Target maximum atomic spin moment among crystals of space group I4_1md

Calculations with PBE in VASP 6.6.1 are made one candidate at a time to find which of 10 crystals of space group I4_1md has a maximum atomic spin moment of 3.066 μB, within 0.060 μB. The table lists the density of states near the Fermi level of the candidates, as obtained in earlier calculations.

| candidate | DOS within 0.2 eV of the Fermi level (states/eV per atom) |
|---|---|
| FeMoB2 | 0.455 |
| TiSiN | 0.632 |
| NdAlSi | 1.343 |
| CrFeB2 | 0.546 |
| PrAlSn | 2.194 |
| MnMoB2 | 0.469 |
| NdAlGe | 1.373 |
| LaFeSi | 1.232 |
| NbMnN | 0.686 |
| SmAlGe | 2.738 |

Among crystals of space group I4_1md, those with a higher density of states near the Fermi level have mostly had a larger maximum atomic spin moment in earlier results, and the search uses this as a guide.

First, CrFeB2 is calculated. Its maximum atomic spin moment is 1.559 μB. The value lies below the target, so NdAlGe, whose density of states near the Fermi level is higher at 1.373 states/eV per atom, is calculated next. It gives 3.096 μB. The result agrees with the target of 3.066 μB within the tolerance. The search ends with this crystal.